### Ti4Ni3P8 (P-4m2): biaxial strain in the (001) plane needed for a chosen volume per atom

This search looks for the biaxial strain in the (001) plane that brings the volume per atom of Ti4Ni3P8 (P-4m2) to 13.448 Å³, within 0.020 Å³, using PBE in GPAW 26.7.0. Possible settings: -2.4, -1.6, -0.8 and 0 % only.

First run at 0 % gives 13.664 Å³. Stretching a crystal usually gives it more volume. With the current value too high, that points to -0.8 %, which gives 13.552 Å³. Following a straight line through the last two runs, about -1.54 % should hit the target. At -1.6 %, the nearest setting available, the result is 13.442 Å³. This is within the tolerance, so the search ends.